## Determination of the pressure at which MgB2 (P6/mmm) attains a prescribed Fermi velocity

The pressure at which the Fermi velocity of MgB2 (P6/mmm) attains 8.876 ×10⁵ m/s, to within 0.020 ×10⁵ m/s, is to be determined. For this purpose, calculations are carried out with r2SCAN using the unnamed plane-wave code. The settings open to calculation are restricted to 0, 5, 10 and 20 GPa.

A first calculation is made at 0 GPa, giving 8.697 ×10⁵ m/s.
A value that is too low was obtained in the first run, which used the end point of the range of settings. The remaining settings all lie on one side of it, and 10 GPa is taken next. It gives 8.887 ×10⁵ m/s.
The deviation from the target of 8.876 ×10⁵ m/s is within the tolerance, so the search stops here, after two runs in all.
By interpolation between the calculated points, exactly 8.876 ×10⁵ m/s would be obtained at about 9.42 GPa.